We search among 16 crystals that contain strontium for one with a Young's modulus of 81.46 GPa within 9.00 GPa, computing one candidate after the other with PBE in SIESTA 5.4.2.

For each candidate, the table gives the volume per atom known from earlier calculations.

```
candidate            structure  volume per atom (Å³)
SrO                  rock salt                  17.5
SrCdF4                    R-3m                  15.4
Sr2Ca2AsPBr2            I4/mmm                  29.4
Sr4As2O                 I4/mmm                  28.1
SrPbS2O6                    Pm                  15.1
SrCa4La3                 Im-3m                  40.3
SrLi4S2Br2              P4/mmm                  24.2
Sr2MgWO6                 Fm-3m                  12.8
SrPbO2                  P4/mmm                  18.0
SrFeO3        cubic perovskite                  11.4
SrSe                 rock salt                  31.5
BaSrHf2O6                Fm-3m                  14.6
SrHfO3        cubic perovskite                  14.2
SrC2                      C2/c                  19.7
SrCd                 CsCl type                  32.9
Sr4Sb2O                 I4/mmm                  31.1
```

We let earlier results guide the choice: for crystals that contain strontium, the Young's modulus is mostly lower where the volume per atom is larger. We start with SrHfO3, which gives 257.75 GPa. That is too high, so we take a crystal with a larger volume per atom: SrCd, with 32.9 Å³. It gives 42.17 GPa. A linear estimate from the last two results suggests a volume per atom of roughly 29.5 Å³. The closest remaining candidate is Sr2Ca2AsPBr2 (29.4 Å³), which yields 59.16 GPa. A straight line through the last two results places the target at a volume per atom of about 24.8 Å³. Among the remaining candidates, SrLi4S2Br2 comes nearest, with 24.2 Å³, and gives 36.29 GPa. The rule of thumb fails for SrLi4S2Br2: its result moves away from the target. The volume per atom is not all that counts, and the search continues. We need a smaller volume per atom and take SrC2, with 19.7 Å³. It returns 43.08 GPa. Since the value is too low, we choose SrCdF4, with a smaller volume per atom of 15.4 Å³, and obtain 74.06 GPa. That matches the target 81.46 GPa within the tolerance, and the search stops at this crystal after six runs.